Films that contain oxygen screened for a given ionisation energy

The task was to find which of 9 films that contain oxygen had an ionisation energy of 7.45 eV, within 0.10 eV. The ionisation energy was calculated with optB86b-vdW in VASP for one candidate at a time. Structural relaxation had been carried out earlier with PBEsol, and the relaxed structures were used as given. The table below gives the band gap for each candidate, taken from calculations made earlier.

```
candidate      crystal structure                     film  band gap (eV)
YNbO4(100)                  P2_1                   15.3 Å          2.549
Mg3Ge2O5(001)                  –  10 Å, Ge at the surface          1.808
MgO(001)                       –  10 Å, Mg at the surface          3.485
NaAlO2(11-20)               R-3m                    4.3 Å          2.222
Ga2O3(0001)                 R-3c                    6.7 Å          3.136
SrO2(100)                      –   10 Å, O at the surface          2.197
Sr2SO3(100)                    –   10 Å, S at the surface          1.801
MgZnO2(010)               Pmc2_1                   16.8 Å          1.690
YVO4(100)               I4_1/amd                   10.7 Å          2.745
```

Earlier results for films that contain oxygen showed that those with a larger band gap mostly had a higher ionisation energy, and this guided the choice of candidates. We started with YNbO4(100), which gave 6.96 eV. That was too low, so a crystal with a larger band gap came next: YVO4(100), whose band gap was 2.745 eV. It gave 7.44 eV. With this result close enough to 7.45 eV, the search among the crystals was complete.